Which of 9 films with (110) faces has an electron affinity of 3.813 eV, within 0.090 eV? To answer this, the electron affinity is computed for each candidate in turn, with RPBE in VASP. The structures used here had been relaxed previously with a separate method, PBEsol. For each candidate, the band gap has been determined in earlier calculations:

| candidate | crystal structure | film | band gap (eV) |
|---|---|---|---|
| Cd3Te2Se(110) | – | 14 Å, Se at the surface | 1.17 |
| GeS2(110) | I-42d | 9.8 Å | 2.07 |
| AlAs(110) | zinc blende | 10.0 Å | 0.79 |
| PbCl2(110) | fluorite | 9.8 Å | 3.64 |
| TiSnS4(110) | Imma | 5.0 Å | 0.81 |
| SnO2(110) | rutile | 10.1 Å | 0.86 |
| CdTe(110) | – | 14 Å, Te at the surface | 1.40 |
| ZrHfO4(110) | I4_1/a | 3.6 Å | 3.73 |
| GaAs(110) | zinc blende | 18.1 Å | 0.91 |

Earlier results for films with (110) faces show that a larger band gap mostly goes with a smaller electron affinity. This tendency guided the choice of candidates.

The search begins with TiSnS4(110), which gives 5.100 eV. The result lies above the target, so CdTe(110), whose band gap is larger at 1.40 eV, is calculated next. It yields 3.750 eV. This crystal is therefore the one sought.